I looked for a change in volume per atom of 3.6 %, within 0.2 %, among 16 selenium-doped crystals. Each candidate was calculated in turn, using r2SCAN in the unnamed code. These are the distances to the site's neighbours from earlier calculations, one per candidate.

```
candidate	crystal structure	defect	mean distance to neighbours (Å)
In3SbAs2	Pm	Se-doped, cell of 24 atoms	2.779
SrBi2O6	P-31m	Se-doped, cell of 27 atoms	2.634
Zn3P2	P4_2/nmc	Se-doped, cell of 40 atoms	2.473
Pb3TeS2	P-3m1	Se-doped, cell of 24 atoms	3.128
Mg2Zn3S5	R3m	Se-doped, cell of 30 atoms	2.480
Ba2LaRuO6	P-1	Se-doped, cell of 40 atoms	2.399
NaBiS2	R-3m	Se-doped, cell of 28 atoms	2.946
Hf2TiNb3N6	P3m1	Se-doped, cell of 48 atoms	2.434
MgO2	Pa-3	Se-doped, cell of 48 atoms	1.811
Ga3In4AsP6	Cm	Se-doped, cell of 28 atoms	2.653
ZnS	R3m	Se-doped, cell of 40 atoms	2.418
Sc2Ge2O7	C2/m	Se-doped, cell of 33 atoms	2.213
LaMo6S8	R-3	Se-doped, cell of 30 atoms	2.622
ZnGeO3	R3c	Se-doped, cell of 40 atoms	2.271
YGaO3	P6_3cm	Se-doped, cell of 30 atoms	2.283
CuInS2	I-42d	Se-doped, cell of 32 atoms	2.783
```

Earlier results for selenium-doped crystals show that those with a larger distance to the site's neighbours mostly have a smaller change in volume per atom. I used that to pick the next candidate.

I started with Se-doped CuInS2, which gave 3.1 %. That falls short. A crystal with a smaller distance to the site's neighbours should help, so I ran Se-doped Ga3In4AsP6, whose distance to the site's neighbours is 2.653 Å. It gave 2.0 %. With Se-doped Ga3In4AsP6 the result moved the wrong way. So distance to the site's neighbours isn't the only factor. I continued from there. Since the result lies below the target, the next candidate should have a smaller distance to the site's neighbours. This is Se-doped Ba2LaRuO6, with 2.399 Å, and its calculation gives 3.6 %. That matches 3.6 % within the tolerance. This is the one. It took three runs.